Looking through crystals that contain platinum for a set value of maximum zone-centre phonon frequency without LO shift

Using r2SCAN in the unnamed code, we go through 10 crystals that contain platinum one at a time, looking for a maximum zone-centre phonon frequency without LO shift of 158.90 cm⁻¹ within 8.00 cm⁻¹.

The table lists the mean nearest-neighbour distance of each candidate, as known from earlier calculations.

| candidate | structure | mean nearest-neighbour distance (Å) |
|---|---|---|
| PtTe | P4_2/mmc | 2.608 |
| FeNiPt2 | P4/mmm | 2.651 |
| AlCu2Pt | P-3m1 | 2.576 |
| Pt2W | Immm | 2.729 |
| NiPt3 | Cu3Au type | 2.724 |
| LaTiPt2 | Heusler | 2.987 |
| AlPt2O4 | spinel | 1.917 |
| Al3Pt | Cu3Au type | 2.757 |
| AuPt | R-3m | 2.825 |
| InAuPtSn | P3m1 | 2.742 |

Earlier results for crystals that contain platinum show that those with a larger mean nearest-neighbour distance mostly have a lower maximum zone-centre phonon frequency without LO shift. We use this to guide the choice. Starting with Al3Pt, we get 359.15 cm⁻¹. The value is too high. Going to a larger mean nearest-neighbour distance, the next candidate is LaTiPt2 at 2.987 Å, giving 155.55 cm⁻¹. Close enough to 158.90 cm⁻¹. This crystal is the one we were after.